## Setting the minimum direct gap of TiO2 (I4_1/amd) through the thickness of a film with (001) faces

The task is to find the thickness of a film with (001) faces at which TiO2 (I4_1/amd) has a minimum direct gap of 1.894 eV, within 0.007 eV. I use PBE calculations in CP2K for it. The geometries are those relaxed with LDA, a separate step with another method. The available runs cover 7.1, 9.5, 11.8 and 14.2 Å, with nothing in between.

At 11.8 Å, the first run comes out at 1.869 eV. Too low so far, and one point does not show which way to move. A second run at 9.5 Å gives 1.893 eV. It falls within the tolerance, which ends the search after two runs.